The question is at which biaxial strain in the (001) plane the effective electron mass of HfO2 (P2_1/c) reaches 1.32 mₑ, within 0.01 mₑ. It is answered by calculations with PBEsol in ABINIT. At settings other than -0.75, 0, +0.75 and +1.5 %, no runs could be done.

At 0 %, the first calculation yields 1.26 mₑ. Being too low, the result calls for a change of setting whose direction is not yet known. The run at -0.75 % gives 1.23 mₑ.

A linear estimate from the last two results places the target near +1.50 %. The run is made at +1.5 %, the closest available setting, and yields 1.32 mₑ. With this value the tolerance is met, and the search is complete.